Strain along [0001] under uniaxial stress as a handle on the band gap of MgHgO2 (R-3m)

We look for the strain along [0001] under uniaxial stress at which MgHgO2 (R-3m) has a band gap of 1.36 eV, within 0.02 eV, using vdW-DF-C09 in SIESTA 5.4.2. We can run the calculations at -1.2, 0, +1.2 and +2.4 %, and at no other settings.

At 0 %, the first result is 1.69 eV.

The result lies too high. A single run shows no direction, so we add one at +2.4 %, giving 1.37 eV. The result lies within the tolerance, and the search is done after two runs.